# Which of the crystals of space group P3m1 has the wanted maximum zone-centre phonon frequency without LO shift?

This example searches 13 crystals of space group P3m1 for a maximum zone-centre phonon frequency without LO shift of 257.27 cm⁻¹, within 20.00 cm⁻¹. Using UPET with PET-MAD-S 1.6, we calculate the candidates one by one. The following table shows the volume per atom of the candidates, as found in earlier calculations.

```
candidate   volume per atom (Å³)
Ga3SbN4                    13.02
AlGa2P3                    20.33
InCuSeS                    23.01
Zn2CdHgS4                  22.54
MgSnTeSe                   33.80
ScAlAs2                    25.68
Zn6TeSe3S2                 22.60
Cu6SeS5                    17.26
AlGa4BN6                   10.32
Ge2Sn9C                    30.57
HfSi4C5                    11.43
MgZn6HgS8                  20.73
Mg2PbSeS2                  27.70
```

Earlier results for crystals of space group P3m1 show that those with a larger volume per atom mostly have a lower maximum zone-centre phonon frequency without LO shift, and this guides the choice of candidates. First we calculate HfSi4C5 and obtain 895.47 cm⁻¹. This is too high, so a crystal with a larger volume per atom comes next: Mg2PbSeS2, with 27.70 Å³. It gives 351.59 cm⁻¹. A linear estimate from the two most recent results suggests a volume per atom of roughly 30.52 Å³. The closest candidate left is Ge2Sn9C, at 30.57 Å³, which yields 548.78 cm⁻¹. Ge2Sn9C does not behave as the rule of thumb predicts, since its result moved away from the target. So other factors besides the volume per atom play a part, and the search continues. Since we are above the target, we move to a larger volume per atom. The candidate is MgSnTeSe (33.80 Å³), and it gives 239.15 cm⁻¹. With this result the search ends: this crystal is the one that was looked for.